Search over pressure for the mean nearest-neighbour distance of TiReS4 (P-6m2)

Calculations with rev-vdW-DF2 in VASP determine the pressure at which the mean nearest-neighbour distance of TiReS4 (P-6m2) comes to 2.4077 Å, within 0.0010 Å. The available settings are limited to 0, 2, 4 and 6 GPa.

At 0 GPa, the first result is 2.4154 Å.
So far the value was too high. The next setting, 2 GPa, lies on the side indicated by the fact that pressure usually brings the atoms closer together. Its result was 2.4072 Å.
This is within the tolerance. The search ends after two runs.
Interpolation between the results gives about 1.88 GPa for exactly 2.4077 Å.